Here we search for the strain along [100] under uniaxial stress that gives GaIn2Sb2As (Pmn2_1) a volume per atom of 30.196 Å³, to within 0.020 Å³. The calculations are done with PBEsol, using VASP 6.6.1. Before we look for an answer, keep in mind that calculations can only be run at a fixed set of settings, namely -1.2, 0, +1.2 and +2.4 %.

To start, we run the calculation at 0 %. It gives 30.370 Å³. At this point the result is too high. Here a basic fact helps us: stretching a crystal usually gives it more volume. Following it, we choose -1.2 % for the next run and obtain 30.193 Å³. This is within the tolerance, so we stop. In total the search needed two runs. If we want exactly 30.196 Å³, interpolating between the runs gives a setting of about -1.18 %.